### Screening crystals that contain lanthanum by maximum zone-centre phonon frequency without LO shift

To find a maximum zone-centre phonon frequency without LO shift of 339.18 cm⁻¹, within 20.00 cm⁻¹, among 11 crystals that contain lanthanum, we evaluate the candidates one at a time with PBEsol in VASP.

The following table reports the mean nearest-neighbour distance of each candidate as known from earlier calculations.

| candidate | structure | mean nearest-neighbour distance (Å) |
|---|---|---|
| LaHg3 | Cu3Au type | 3.305 |
| LaPS4 | I-4 | 2.214 |
| LaYSi | I4/mmm | 3.063 |
| Ba2LaTaO6 | Fm-3m | 2.241 |
| KLaHf2O6 | Amm2 | 2.176 |
| KLaTi2O6 | I-42m | 2.079 |
| LaCN2Cl | P2_1/m | 1.844 |
| LaClO | P4/nmm | 2.612 |
| La2Al2InSb | Imm2 | 2.849 |
| LaLuO3 | I4/mcm | 2.201 |
| LaMg | CsCl type | 3.384 |

The search draws on a trend among crystals that contain lanthanum: in earlier results, those with a larger mean nearest-neighbour distance mostly show a lower maximum zone-centre phonon frequency without LO shift.

A calculation for LaYSi, the first candidate, yields 257.20 cm⁻¹.

Too low, so we pick a crystal with a smaller mean nearest-neighbour distance. The choice is La2Al2InSb, at 2.849 Å, which gives 350.73 cm⁻¹.

With this result, the search has found the crystal it looks for.